We wish to identify which of 13 crystals that contain niobium comes within 0.0200 eV/atom of a formation energy of −0.5426 eV/atom. Each candidate is calculated separately in GPAW 26.7.0 with PBE+D3(BJ). For each candidate, the mean nearest-neighbour distance is known from earlier calculations and is shown below.

```
candidate	structure	mean nearest-neighbour distance (Å)
Nb2Re2Se5S3	P3m1	2.487
NbSe2	P-6m2	2.589
NbSnSe2S2	P3m1	2.582
Nb3WSeS7	P3m1	2.460
Nb3MoSeS7	P3m1	2.458
TaNbMo2S8	P-6m2	2.433
NbTeS	P6_3mc	2.571
NbWSeS3	C2/m	2.441
Nb2AsPS6	Cm	2.217
NbMoS4	Pm	2.416
NbSnSe4	P-3m1	2.656
Nb2Pt3Se9S	P3m1	2.537
NbSbS4	P3m1	2.546
```

Earlier results for crystals that contain niobium show that those with a larger mean nearest-neighbour distance mostly have a higher formation energy. We use this trend to guide our choice.

1. A first calculation is made for NbWSeS3. The result is −0.9708 eV/atom.
2. Since the value is too low, the next candidate should have a larger mean nearest-neighbour distance. We take NbSnSe4 (2.656 Å) and find −0.5486 eV/atom.

This crystal meets the target within the tolerance, which concludes the search.